Target: a volume per atom of 26.074 Å³ for In3AsP2 (Pmm2), within 0.050 Å³. Setting: biaxial strain in the (001) plane. Method: PBEsol in VASP 6.6.1. Runs can be done only at -2, -1, 0, +1 and +2 %, and at no other settings.

The first run, at 0 %, gives 26.303 Å³. -2 % comes next, because the value is too high and stretching a crystal usually gives it more volume. This run gives 25.816 Å³. The last two runs, joined by a straight line, suggest about -0.9 %. At -1 %, the nearest setting on offer, the result is 26.065 Å³. That is within tolerance of the target, so the search stops here after three runs.